Among 10 crystals that contain hafnium, find one with a formation energy of −0.688 eV/atom (tolerance 0.100 eV/atom). Calculations: PBEsol in VASP, one candidate per run. The table gives the mean atomic mass, known beforehand for all candidates.

```
candidate,mean atomic mass (u)
ZrHf2GeO8 (Cmmm),54.07
Hf5As4C (R-3m),120.41
Hf7TaSi8 (Pmmm),103.44
K2HfSb2S6 (P-3),62.96
ZrHfGe2O6 (P4mm),51.10
HfN (rock salt),96.25
HfV3O8 (C222),38.28
HfZnCu2Se4 (I-4),85.86
Hf2MoN3 (P-3m1),82.49
ZrHfO4 (Pmmm),55.62
```

The choice uses a trend from earlier results for crystals that contain hafnium: where the mean atomic mass is higher, the formation energy is mostly higher too.

First up: ZrHf2GeO8, giving −3.085 eV/atom. As the value fell short of the target, Hf7TaSi8, whose mean atomic mass is higher at 103.44 u, was calculated next and gave −0.505 eV/atom. A linear estimate from the last two points gives a mean atomic mass of about 99.94 u. HfN (96.25 u) is nearest and gives −1.980 eV/atom. Result: nothing found. To reach −0.688 eV/atom, the crystal would need a mean atomic mass in the range 96.25 u to 103.44 u, judging by the runs so far and the search rule. None of the candidates not yet tried lies there. The closest was Hf7TaSi8, with −0.505 eV/atom.